**Finding the biaxial strain in the (001) plane that gives NiRuGe2 (P4/mmm) a wanted density of states near the Fermi level**

At which biaxial strain in the (001) plane does the density of states near the Fermi level of NiRuGe2 (P4/mmm) reach 0.610 states/eV per atom, within 0.002 states/eV per atom? This is answered with PBEsol calculations in Quantum ESPRESSO. The crystal structures were relaxed beforehand with PBE, a different method from the one used for these values. The available settings are -1.5, 0, +1.5 and +3 %. Runs at other values are not possible.

We start at 0 % and obtain 0.560 states/eV per atom. Too low. One run alone does not tell which way to move, so a second run follows at +3 %, giving 0.616 states/eV per atom. With the target between the values at 0 % and +3 %, the next calculation is at +1.5 %. It gives 0.606 states/eV per atom. The search ends without a match. The target 0.610 states/eV per atom lies between the results for +1.5 % and +3 %, which are neighbouring settings, but neither result is within the tolerance. The closer one is +1.5 %, with 0.606 states/eV per atom. A straight line between the two results reaches the target at about +2.1 %.